We search for the biaxial strain in the (0001) plane that brings the band gap of Al2GaInO6 (R3) to 3.033 eV, with a tolerance of 0.030 eV. Each run uses PBE in VASP 6.6.1. Only the settings -1.2, 0, +1.2 and +2.4 % are available for runs.

We start at 0 % and obtain 2.964 eV. The result falls short of the target. A second run at +2.4 % is needed to see the trend, and it yields 2.585 eV. The wrong direction was taken. On the other side, at -1.2 %, the result is 3.109 eV. No available setting meets the target of 3.033 eV. It lies between the results for the neighbouring settings -1.2 % and 0 %, but both miss the tolerance. The best of the two is 0 %, which gives 2.964 eV. Linear interpolation places the target near -0.6 %.